Here we look for the biaxial strain in the (0001) plane at which the band gap of Sc2GaInSe6 (R3) equals 1.71 eV, within 0.02 eV, based on GLLB-SC calculations in GPAW. Each crystal structure had first been relaxed with r2SCAN, and these calculations build on that. Runs are available only at the following settings: 0, +1, +2 and +3 %.

At 0 %, the starting point, the result is 1.79 eV. Since the first value, taken at one end of the available settings, was too high, the remaining candidates all lie on a single side. Next comes +1 %, and it gives 1.70 eV. This is close enough to 1.71 eV, so no further runs are needed. By interpolation between the runs, 1.71 eV exactly corresponds to about +0.89 %.